Finding a wanted net spin moment per atom among crystals of space group P4/mmm

Among 10 crystals of space group P4/mmm, I searched for one with a net spin moment per atom of 0.307 μB, within 0.060 μB. The calculations used PBEsol in GPAW, one candidate per run.

The density of states near the Fermi level of every candidate is already known from earlier calculations. I have listed them below.

<table>
<tr><th>candidate</th><th>DOS within 0.2 eV of the Fermi level (states/eV per atom)</th></tr>
<tr><td>Fe2Co5Ni</td><td>1.1</td></tr>
<tr><td>GaCo4Ni3</td><td>1.2</td></tr>
<tr><td>MgFeO2</td><td>0.4</td></tr>
<tr><td>La2AlRuO6</td><td>0.4</td></tr>
<tr><td>BaTi2Sb2S</td><td>0.9</td></tr>
<tr><td>Ti3Ag5</td><td>0.8</td></tr>
<tr><td>Fe5Co2Ni2Pt</td><td>1.1</td></tr>
<tr><td>Ir2Pb2O5</td><td>0.7</td></tr>
<tr><td>Fe2PdRu</td><td>1.6</td></tr>
<tr><td>LaMg2Mn</td><td>1.0</td></tr>
</table>

Earlier results tell us something about crystals of space group P4/mmm. When the density of states near the Fermi level is higher, the net spin moment per atom is mostly larger too. I relied on that.

I started with GaCo4Ni3, which gives 0.974 μB. The result is above the target. I moved to a crystal with a lower density of states near the Fermi level, BaTi2Sb2S with 0.9 states/eV per atom. It comes out at 0.280 μB. This is the one. The search among the crystals stops here.